Matching a set defect formation energy among aluminium vacancies

This search covers 12 aluminium vacancies. It seeks a defect formation energy of 2.311 eV (tolerance 0.400 eV) and calculates it with PET-OMat-S in UPET for one candidate at a time.

The outward shift of the neighbours of each candidate, known from earlier calculations:

```
candidate    crystal structure                                                                  defect  mean outward shift of neighbours (Å)
Cs3AlF6                  Fm-3m                                            Al vacancy, cell of 39 atoms                                  0.36
Al3Ni2                   P-3m1                             Al vacancy (11-fold site), cell of 29 atoms                                 −0.04
Al2GaBAs4                   Cm                              Al vacancy (site 2 of 2), cell of 31 atoms                                 −0.22
TaNb2Al12Mo               Pmmm                              Al vacancy (site 3 of 6), cell of 31 atoms                                 −0.05
Al2GaN3                   P3m1                              Al vacancy (site 1 of 2), cell of 23 atoms                                  0.24
Al                    P6_3/mmc                              Al vacancy (site 2 of 2), cell of 47 atoms                                 −0.03
AlInAsP                    R3m  Al vacancy, −1.5% biaxial strain in the (0001) plane, cell of 27 atoms                                 −0.60
Ti2AlGa                   Cmmm  Al vacancy, +0.75% biaxial strain in the (100) plane, cell of 31 atoms                                 −0.01
TaNbAl12Mo2               Pmmm                              Al vacancy (site 2 of 6), cell of 31 atoms                                 −0.04
AlCu                       P-1                    Al vacancy (next to 6 Al and 6 Cu), cell of 29 atoms                                 −0.05
Ti4Al3Ga                  Cmmm              Al vacancy (next to 2 Al, 2 Ga and 8 Ti), cell of 31 atoms                                 −0.01
Al3InO6                     R3                              Al vacancy (site 1 of 3), cell of 39 atoms                                  0.19
```

Earlier results show a pattern for aluminium vacancies. Those with a larger outward shift of the neighbours mostly also have a higher defect formation energy, which guides the next pick.

1. The Al vacancy in Al3Ni2 is run first and yields 1.849 eV.
2. That is too low, so a crystal with a larger outward shift of the neighbours is next: the Al vacancy in Ti2AlGa, at −0.01 Å. It gives 2.361 eV.

With this result the search is complete: this crystal meets 2.311 eV.